Finding the biaxial strain in the (001) plane that gives Ta3NbO10 (Amm2) a chosen density

The aim was to find the biaxial strain in the (001) plane that brings the density of Ta3NbO10 (Amm2) to 5.66 g/cm³, within 0.01 g/cm³. I calculated it with PBEsol in GPAW. The answer has to come from runs at -3.6, -2.4, -1.2 and 0 %, as I cannot run at any other setting.

A first calculation at 0 % gives 5.48 g/cm³. The current value is too low. From physics, stretching a crystal usually lowers its density. The next setting is therefore −1.2 %, and there the value is 5.57 g/cm³. The linear estimate from the last two runs is about −2.4 %. I used −2.4 %, the nearest setting available, and it gives 5.66 g/cm³. The result meets the target of 5.66 g/cm³ within the tolerance, so the search ends after three runs.

The table below lists all runs described above, in the order in which I made them.

| strain (%) | density (g/cm³) |
|---|---|
| 0 | 5.48 |
| −1.2 | 5.57 |
| −2.4 | 5.66 |